### Locating the pressure at which Li2FeOsN6 (R-3) reached the desired mean nearest-neighbour distance

For Li2FeOsN6 (R-3), the aim was to find the pressure at which the mean nearest-neighbour distance came to 1.880 Å, to within 0.003 Å. This was done by calculations with MACE-MPA-0, using MACE. Calculations could be performed at 0, 4, 8 and 16 GPa, and at these settings alone.

Starting at 0 GPa, the calculation gave 1.920 Å. Because pressure usually brings the atoms closer together, and the value up to this point was too high, 4 GPa was taken as the next setting. It yielded 1.899 Å. A straight line through the last two runs reached the target at about 7.6 GPa. The nearest available setting was 8 GPa, which gave 1.882 Å. This lay within the tolerance of the target, and the search ended there after three runs.